### Looking for a crystal with a chosen formation energy among crystals that contain magnesium

In this part I wanted to find out which of 10 crystals that contain magnesium has a formation energy of -0.39 eV/atom, within 0.07 eV/atom. I calculated the formation energy for one candidate at a time with rev-vdW-DF2 in VASP.

The following table shows the volume per atom of the candidates, as known from earlier calculations.

```
candidate     structure  volume per atom (Å³)
Mg3GeO4            C2/m                  12.2
Mg2Hg2Te2SeS       P4mm                  24.6
MgGeTeSe          P-6m2                  34.1
MgPbF4           Pmn2_1                  13.1
Mg2Ge2Te3Se3         Cm                  26.8
MgAl2Se4           R-3m                  24.2
MgSe2         CdI2 type                  22.5
MgGeN2             P3m1                  12.1
MgSnO2             Imma                  16.9
MgZnI4             P2/m                  33.1
```

For crystals that contain magnesium, earlier results suggest that the formation energy is mostly higher when the volume per atom is larger. I used this rule to pick candidates.

1. For Mg3GeO4, the first candidate, I got a formation energy of -2.21 eV/atom.
2. Since the result was below the target, I moved to a larger volume per atom and tried Mg2Ge2Te3Se3 (26.8 Å³), which gave -0.40 eV/atom.

This crystal is the one I was looking for, so the search ended there.